## Determination of the biaxial strain in the (0001) plane at which Si5Ge3Sn2 (R3m) attains a specified volume per atom

Calculations with PBE in VASP are used to establish the biaxial strain in the (0001) plane that gives Si5Ge3Sn2 (R3m) a volume per atom of 24.562 Å³, to within 0.060 Å³. Only the settings -1.5, -0.75, 0, +0.75 and +1.5 % can be used for runs.

The first run, at 0 %, gives 24.257 Å³. A value that is too low has been obtained up to this point. Given that stretching a crystal usually gives it more volume, the next run is made at +1.5 %. The result is 24.850 Å³.

From a straight line through the two latest points, the target is expected at about +0.77 %. A run at +0.75 %, the nearest possible setting, gives 24.552 Å³. The tolerance is met, and no further runs are needed. In all, three runs were made.